**LiH2N (I-4): setting the maximum zone-centre phonon frequency without LO shift by biaxial strain in the (110) plane**

Our goal here: a maximum zone-centre phonon frequency without LO shift of 3520 cm⁻¹ for LiH2N (I-4), within 2 cm⁻¹, by choosing the right biaxial strain in the (110) plane. All runs are done with r2SCAN in the unnamed code. The available settings are -4.5, -3, -1.5 and 0 %. Nothing in between can be computed.

At 0 %, our first calculation gives 3508 cm⁻¹. The first run used the setting at one end of the range, and its result was too low. That leaves only the settings on one side, so the next run uses -1.5 %, which gives 3515 cm⁻¹. From the last two runs, a linear estimate puts the target at roughly -2.6 %. We run at -3 %, as close as we can get, and obtain 3523 cm⁻¹. The target of 3520 cm⁻¹ lies between the results for the neighbouring settings -3 % and -1.5 %, but neither result is within the tolerance. The closer of the two is -3 %, with 3523 cm⁻¹. A straight line between the two results reaches 3520 cm⁻¹ at about -2.4 %.